Question: at which share of Al replaced by Sc does the band gap of AlAgO2 (R-3m) reach 2.896 eV, within 0.040 eV? Calculations with HSE06 in the unnamed plane-wave code answer it. Relaxation of the structures was done earlier with r2SCAN, not with the method used here. The only available settings are 0, 33.3, 66.7 and 100 %.

Starting at 0 % gives 2.809 eV. The opening run took the outermost setting and fell short of the target. This leaves a single direction open. Moving to 33.3 % gives 2.910 eV. This meets the target of 2.896 eV within tolerance, and no further runs are needed. Exactly 2.896 eV would lie at about 28.7 %, interpolated between runs.